We wish to identify which of 9 crystals of space group Cm that contain silicon comes within 0.020 Å of a mean nearest-neighbour distance of 2.307 Å. Each candidate is calculated separately in MACE with MACE-MPA-0.

The table below gives the mean atomic mass of each candidate, which is known in advance.

```
candidate      mean atomic mass (u)
Na4SiGeO6                     24.06
HfAl4Si2GeO14                 29.05
Co5Pd3Si8                     52.41
Si5Ge2                        40.81
W2MoSi4Ge2                    80.14
HfGa4Si2GeO14                 36.83
ZrSi4Ge2SnO16                 30.15
Si10GeSn                      39.35
HfIn4Si2GeO14                 45.03
```

Earlier results for crystals of space group Cm that contain silicon show that those with a higher mean atomic mass mostly have a larger mean nearest-neighbour distance. We use this trend to guide our choice.

The first candidate is W2MoSi4Ge2, with a calculated mean nearest-neighbour distance of 2.617 Å. We are above the target, so we look for a lower mean atomic mass. The choice falls on Co5Pd3Si8, with 52.41 u, which gives 2.295 Å. Since the value lies within the tolerance, this is the crystal we set out to find. In total the search required two runs.